To find which of 12 crystals that contain silicon reaches a formation energy of −2.24 eV/atom (within 0.10 eV/atom), I calculated candidates one after the other using PBE+U in VASP. From calculations done before, the volume per atom of each candidate is as follows:

```
candidate               volume per atom (Å³)
Gd2TlSi3 (Fddd)                        22.30
Cr2Si2O7 (C2/m)                        10.93
Li4NiSi2O7 (Cc)                        10.33
BaCrSiO5 (C2/c)                        13.01
VInSi2O6 (C2/c)                        12.32
Ca2EuAl3Si3 (P6_3/mmc)                 22.81
Fe4SiO7 (P3)                           11.01
Ca5EuAg3Si5 (Cm)                       23.72
EuRh6Si4 (P-6m2)                       14.93
RbGd2Si4 (Ima2)                        25.47
Gd2Zn2SiO7 (P-42_1m)                   13.31
Cs2Fe2Si2O7 (P-31m)                    13.60
```

Earlier results for crystals that contain silicon show that those with a larger volume per atom mostly have a higher formation energy as well, so I used that to guide the choice. I started with Cr2Si2O7, which gave −2.78 eV/atom. With the result too low, Cs2Fe2Si2O7 came next because of its larger volume per atom (13.60 Å³). It gave −2.26 eV/atom. Since this is within the tolerance, this crystal is the answer, found after two runs.